# Matching a wanted band gap within crystals of three elements

Among 9 crystals of three elements, we seek one whose band gap equals 1.945 eV within 0.200 eV, evaluating the candidates one after another with revPBE in GPAW. Before these calculations, the structures had been relaxed with PBE.

The table below gives the known mean atomic mass of each candidate.

```
candidate  structure  mean atomic mass (u)
WSiGe           I4mm                  94.9
MgSiN2        Pna2_1                  20.1
Si2CO6          C222                  18.2
Ta2NbW3         Amm2                 167.7
AlAgO2          R-3m                  41.7
HfTiGe2         Pmmn                  92.9
Cr2BiP         P-6m2                  86.0
Hg2TeSe         P3m1                 151.9
Sc2BiN3         Immm                  56.8
```

Earlier results for crystals of three elements show that those with a higher mean atomic mass mostly have a smaller band gap, and this guided the choice of candidates.

For the first candidate, Hg2TeSe, the calculation gives 0.000 eV. Since the result lies below the target, we turn to a crystal with a lower mean atomic mass, namely WSiGe (94.9 u), which yields 0.000 eV. With the result too low, the search moves to AlAgO2, whose mean atomic mass of 41.7 u is lower, and obtains 1.440 eV. Following a linear estimate of about 23.0 u for the mean atomic mass, we choose MgSiN2, the closest remaining candidate at 20.1 u, and obtain 4.063 eV. Taken together, the results so far and the rule that guided the search place the wanted crystal at a mean atomic mass between 20.1 u and 41.7 u, yet none of the candidates still untried falls in that interval. The closest result came from AlAgO2, at 1.440 eV, and the search ends here after four runs.